At which biaxial strain in its plane does the mean nearest-neighbour distance of MoSe2 (single layer) attain 2.5604 Å, within a tolerance of 0.0020 Å? This question is addressed by PBE calculations in VASP 6.6.1. Runs could be performed exclusively at -3, -1.5, 0, +1.5 and +3 %, and no intermediate settings were considered.

The first run, at 0 %, gives 2.5430 Å. The value obtained so far is too low. Since stretching a crystal usually moves its atoms apart, the next run used +1.5 %, which gave 2.5537 Å. A linear estimate from the last two runs gives about +2.4 %. The nearest setting that can be used is +3 %, yielding 2.5654 Å. Although +1.5 % and +3 % are neighbouring settings whose results enclose the target of 2.5604 Å, both remain outside the tolerance. The search therefore ends without a match. The closest result, 2.5654 Å, belongs to +3 %, and interpolation suggests that the target would be reached at about +2.4 %.